The task is to find which of 13 films with (10-10) faces has an electron affinity of 3.72 eV, within 0.08 eV. The electron affinity is calculated for one candidate at a time with LDA in CP2K. The geometries used here come from an earlier relaxation with PBEsol. Earlier calculations have already provided the band gap of these candidates. They are listed here.

| candidate | crystal structure | film | band gap (eV) |
|---|---|---|---|
| GaAs(10-10) | wurtzite | 3.5 Å | 1.659 |
| ZnS(10-10) | P6_3mc | 7.7 Å | 0.839 |
| AlAs(10-10) | wurtzite | 6.9 Å | 1.576 |
| ScAl2InO6(10-10) | P-3m1 | 11.2 Å | 1.808 |
| Ga2BN3(10-10) | – | 8 Å, B at the surface | 2.152 |
| AlInCu2O4(10-10) | P-3m1 | 5.3 Å | 0.607 |
| Sc2Al3InN6(10-10) | P31m | 9.8 Å | 2.120 |
| In6PN5(10-10) | P31m | 16.4 Å | 0.259 |
| ScGaN2(10-10) | R-3m | 3.6 Å | 0.938 |
| GaSb(10-10) | wurtzite | 11.2 Å | 0.365 |
| Pb3Te2Se(10-10) | P-3m1 | 15.5 Å | 0.477 |
| Zn2SeS(10-10) | P6_3mc | 16.8 Å | 1.426 |
| KTlCl2(10-10) | P-3m1 | 11.2 Å | 3.439 |

In earlier results for films with (10-10) faces, the electron affinity has mostly been smaller where the band gap is larger, so the band gap serves as a guide for picking candidates. Our first calculation, for GaSb(10-10), gives an electron affinity of 4.24 eV. The target lies below this result, so the search continues with ZnS(10-10), which has a larger band gap of 0.839 eV. It yields 4.23 eV. Since the value is too high, we pick Zn2SeS(10-10), whose band gap is larger at 1.426 eV. The calculation gives 4.16 eV. Too high, so we choose a larger band gap. The next candidate is Sc2Al3InN6(10-10) (2.120 eV), which gives 2.47 eV. A linear estimate based on the last two results points to a band gap of about 1.607 eV. The nearest candidate still available is AlAs(10-10), with 1.576 eV. It gives 3.91 eV. Fitting a straight line to the last two results places the target at a band gap of about 1.648 eV. GaAs(10-10), at 1.659 eV, is the closest of those left, and its result is 3.69 eV. This is the crystal the search was looking for.